# Finding a crystal with a target refractive index among crystals that contain lanthanum

I ask which of 11 crystals that contain lanthanum has a refractive index of 2.01, within 0.03, and calculate the refractive index one candidate at a time with PBEsol in VASP. The table gives the band gap of every candidate, as obtained in earlier calculations.

| candidate | structure | band gap (eV) |
|---|---|---|
| La2Ti2O7 | Fd-3m | 2.869 |
| LaSeF | P6_3/mmc | 1.560 |
| LiLaTi2O6 | I-42m | 2.115 |
| LaIO | P4/nmm | 3.217 |
| LiLaO2 | P6_3/mmc | 3.088 |
| Cs2NaLaBr6 | Fm-3m | 4.227 |
| LaAlO3 | P-3m1 | 2.045 |
| LaTlSe2 | R-3m | 1.435 |
| La2Br5Cl | Pm | 3.273 |
| LaCN2Cl | P2_1/m | 3.320 |
| LaScO3 | P-3m1 | 2.913 |

Earlier results for crystals that contain lanthanum show that those with a larger band gap mostly have a lower refractive index. I use this trend to guide the choice of the next candidate.

A first calculation for LaTlSe2 yields 2.85. The result exceeds the target. I therefore choose LaCN2Cl, whose band gap is larger at 3.320 eV, and obtain 2.21. The last two results, joined by a straight line, place the target at a band gap of roughly 3.909 eV. I take Cs2NaLaBr6, whose band gap of 4.227 eV is closest, and obtain 1.76. I conclude the search after three runs without finding the wanted crystal. The search rule, together with the computed values, places the required band gap between 3.320 eV and 4.227 eV, and none of the candidates not yet tried lies there. Of all results, the value for LaCN2Cl, 2.21, came closest.